We sought the share of Al replaced by Ga at which the volume per atom of AlAs (zinc blende) reaches 23.88 Å³ within 0.01 Å³, using PBE calculations in GPAW 26.7.0. Calculations are available only at the following settings: 0, 25, 50 and 75 %.

An initial calculation at 0 % yields 23.59 Å³. The first run used the extreme setting and returned a value that was too low. This left settings on a single side of it, of which 25 % was tried next. The result was 23.69 Å³. A straight line through the last two runs reaches the target at about 72 %. The nearest available setting, 75 %, gives 23.88 Å³. This lies within the tolerance of the target value, and the search therefore stops here.

The table below summarizes all runs described above, in chronological order.

```
share replaced (%)  volume per atom (Å³)
0                                  23.59
25                                 23.69
75                                 23.88
```